# Matching a target band gap within a set of crystals of space group P-4m2

The aim of this numerical experiment is to find, among 13 crystals of space group P-4m2, one whose band gap is 2.2 eV within 0.1 eV. The band gap is calculated with PW91 in VASP 6.6.1, one candidate at a time.

The following table lists the mean nearest-neighbour distance of each candidate, as known from earlier calculations.

```json
[
  {"candidate": "CdZnS2", "mean nearest-neighbour distance (Å)": 2.4228},
  {"candidate": "HfSiSe4", "mean nearest-neighbour distance (Å)": 2.5516},
  {"candidate": "ZnCdSe2", "mean nearest-neighbour distance (Å)": 2.5463},
  {"candidate": "Sc2PdPtSb2", "mean nearest-neighbour distance (Å)": 2.7593},
  {"candidate": "GaAlAs2", "mean nearest-neighbour distance (Å)": 2.4820},
  {"candidate": "SiGeSn2", "mean nearest-neighbour distance (Å)": 2.6559},
  {"candidate": "ScTaO4", "mean nearest-neighbour distance (Å)": 2.0250},
  {"candidate": "LaTaO4", "mean nearest-neighbour distance (Å)": 2.1689},
  {"candidate": "Zr2NiPdSn2", "mean nearest-neighbour distance (Å)": 2.6945},
  {"candidate": "Si3Ge4Pb", "mean nearest-neighbour distance (Å)": 2.4885},
  {"candidate": "YTaO4", "mean nearest-neighbour distance (Å)": 2.1072},
  {"candidate": "ScAlN2", "mean nearest-neighbour distance (Å)": 1.9805},
  {"candidate": "LuTaO4", "mean nearest-neighbour distance (Å)": 2.0793}
]
```

Earlier results for crystals of space group P-4m2 show that those with a larger mean nearest-neighbour distance mostly have a smaller band gap, and this guides the choice of the next candidate.

As the first candidate we take HfSiSe4. Its band gap comes out at 0.0 eV. Since the result lies below the target, we turn to a crystal with a smaller mean nearest-neighbour distance, namely ScAlN2 at 1.9805 Å. It gives 2.2 eV. This crystal thus meets the target within the tolerance, which concludes the search after two runs.